Strain along [010] under uniaxial stress as a means of setting the band gap of GeSn3O8 (Cmmm)

At which strain along [010] under uniaxial stress does the band gap of GeSn3O8 (Cmmm) come to 2.717 eV, to within 0.010 eV? Calculations with HSE06@PBE in GPAW are used to answer this. All structures used here were previously relaxed with PBEsol. Calculations are available only at the following settings: -1, 0, +1 and +2 %.

A first calculation at 0 % returns 2.685 eV. This is below the target. Since a single run does not show which direction to take, a second run is made at +2 %. It gives 2.578 eV. From the last two runs, a linear estimate puts the target at about −0.6 %. Of the settings available, −1 % lies closest, and there the result is 2.736 eV. Although the target of 2.717 eV lies between the results for −1 % and 0 %, two adjacent settings, neither result is within the tolerance, and no further setting remains. Of the two, −1 % is closer, with 2.736 eV. A linear estimate places the target at about −0.6 %.

Each of the preceding runs appears below, listed in the order of calculation.

| strain (%) | band gap (eV) |
|---|---|
| 0 | 2.685 |
| 2 | 2.578 |
| −1 | 2.736 |